# Screening crystals that contain arsenic for a target band gap

The task was to identify which of 13 crystals that contain arsenic has a band gap of 1.015 eV within 0.050 eV. The band gap was computed successively for individual candidates with r2SCAN in GPAW 26.7.0.

As a starting point, the table below lists the formation energy of each candidate as obtained in earlier calculations.

```
candidate       structure  formation energy (eV/atom)
ZrCoAs       half-Heusler                      −0.916
Ga3In2SbAs4            Cm                      −0.375
LiAsSe2            P4/mmm                      −0.499
SnAs2H5CI3           Amm2                       0.162
Ru4AsP               P4mm                      −0.126
Mg4As2Se            P-6m2                      −0.778
Al3SbAsP               Cm                      −0.504
Ta3Nb3As4C2         P-3m1                      −0.331
In2CdSnAs3P            Cc                      −0.279
ZnCdSnPbAs4           I-4                      −0.167
HgSiSbAs       I2_12_12_1                       0.046
Al6As3P2N            P31m                      −0.706
BeCdSn2As4          I-42m                      −0.223
```

Among crystals that contain arsenic, a higher formation energy has mostly been found together with a smaller band gap in earlier results, and the selection of candidates was guided accordingly. The calculation for ZnCdSnPbAs4, taken first, gives 0.000 eV. The value lies below the target. The next candidate, Al6As3P2N, has a lower formation energy of −0.706 eV/atom and gives 1.311 eV. Linear estimation from the two most recent results points to a formation energy of about −0.584 eV/atom. Among the remaining crystals, Al3SbAsP, with −0.504 eV/atom, is closest and gave 1.049 eV. This agrees with the target of 1.015 eV within the tolerance, so this crystal is the one sought, identified after three runs.